# Finding a crystal with a wanted band gap among crystals of space group C2

Which of the 12 crystals of space group C2 reaches a band gap of 2.50 eV, within 0.20 eV? We answer this by calculating candidates one at a time with r2SCAN in VASP 6.6.1. The crystal structures were relaxed beforehand with PBE, a different method from the one used for these values.

To guide the choice, the table gives the mean atomic mass of every candidate, which we already have.

| candidate | mean atomic mass (u) |
|---|---|
| Si2SnO6 | 30.10 |
| Zr3Hf5Si8 | 86.93 |
| LaLuTa2O8 | 66.98 |
| Ag6TeSBr2 | 96.67 |
| LuScSi2O7 | 35.28 |
| ScInN2 | 46.95 |
| YScTa2O8 | 51.98 |
| TiWBi2O8 | 64.80 |
| TiCdSi2O7 | 29.86 |
| Cs2VBiO4 | 73.72 |
| Cs2BiSbO4 | 82.57 |
| LaTa2AlSe8 | 96.63 |

For crystals of space group C2, previous results suggest that the mean atomic mass and the band gap tend to move in opposite directions: a higher mean atomic mass mostly means a smaller band gap. The search makes use of this.

We started with TiCdSi2O7, which gives 3.22 eV.

The result is above the target, which points to a crystal with a higher mean atomic mass. Next is LuScSi2O7 (35.28 u), giving 5.23 eV.

For LuScSi2O7 the value went the wrong way, which shows that the mean atomic mass alone does not decide the outcome. Since the value is too high, we picked Cs2VBiO4, which has a higher mean atomic mass of 73.72 u. The result is 0.61 eV.

From a linear estimate through the last two points, the target corresponds to a mean atomic mass near 57.99 u. The closest candidate left is YScTa2O8, at 51.98 u, which yields 4.26 eV.

Drawing a straight line through the last two results, we expect the target at a mean atomic mass of roughly 62.46 u. TiWBi2O8, with 64.80 u, is the nearest remaining candidate and gives 2.40 eV.

This crystal meets the target within the tolerance, so no further candidates were needed after five runs.